The workflow calculates the change in volume per atom of 12 point defects in crystals that contain chlorine, one at a time. It stops when a result lies within 0.300 % of 6.188 %. The calculations use r2SCAN in GPAW.

Earlier calculations provide the starting data. The table lists the distance to the site's neighbours for each candidate.

| candidate | crystal structure | defect | mean distance to neighbours (Å) |
|---|---|---|---|
| CaCl2 | Pnnm | 25% Sb | 2.88 |
| InCl | Cmcm | Te-doped, cell of 24 atoms | 3.06 |
| ZrBN2Cl | I-4m2 | S-doped, cell of 25 atoms | 1.71 |
| Cs2SnCl6 | Fm-3m | 25% Ba | 3.54 |
| CaH2CClO3 | C2/m | Te-doped, cell of 32 atoms | 2.34 |
| YH2Cl | P6/mmm | 25% Se | 2.69 |
| RbCl | R-3m | 25% Ba, +1% biaxial strain in the (111) plane | 3.44 |
| BaPCl | Cc | 25% S, −3% biaxial strain in the (001) plane | 2.09 |
| PbCl2 | Pnma | 25% Sb | 3.06 |
| AgCl | rock salt | 25% Mg | 2.80 |
| KCl | rock salt | 25% O | 3.07 |
| YBi2ClO4 | P4/mmm | I-doped, cell of 32 atoms | 3.66 |

For point defects in crystals that contain chlorine, earlier results show a trend. Where the distance to the site's neighbours is larger, the change in volume per atom is mostly smaller. The choice of candidates follows this trend. The search starts with AgCl with 25% Mg. The result is 2.656 %. The value is too low. Te-doped CaH2CClO3 is calculated next, because its distance to the site's neighbours of 2.34 Å is smaller. The result is 4.064 %. Since the value is too low, the next crystal needs a smaller distance to the site's neighbours. BaPCl with 25% S has a distance to the site's neighbours of 2.09 Å. Its calculated value is 0.484 %. For BaPCl with 25% S, the value went the wrong way. The distance to the site's neighbours alone does not determine the result. The search goes on. Since the value is too low, the next crystal needs a smaller distance to the site's neighbours. S-doped ZrBN2Cl has a distance to the site's neighbours of 1.71 Å. Its calculated value is 6.028 %. This crystal is the one that was looked for. The search ends here.